**Finding the strain along [001] under uniaxial stress that gives ZnO (P4_2/mnm) a chosen mean nearest-neighbour distance**

At which strain along [001] under uniaxial stress does the mean nearest-neighbour distance of ZnO (P4_2/mnm) reach 1.9930 Å, within 0.0007 Å? This is answered by calculations with RPBE in SIESTA 5.4.2. The possible settings for a run are limited to -1, 0, +1 and +2 %, so the answer has to be found among these values.

We begin at 0 %, which yields 1.9952 Å. So far the result is too high. It is known that stretching a crystal usually moves its atoms apart. The search therefore continues with -1 %, and the calculation returns 1.9916 Å. Settings -1 % and 0 % are adjacent, and their results enclose the target of 1.9930 Å. Both miss it by more than the tolerance. The best available choice is -1 %, which gives 1.9916 Å. A straight line between the two points crosses the target near -0.6 %.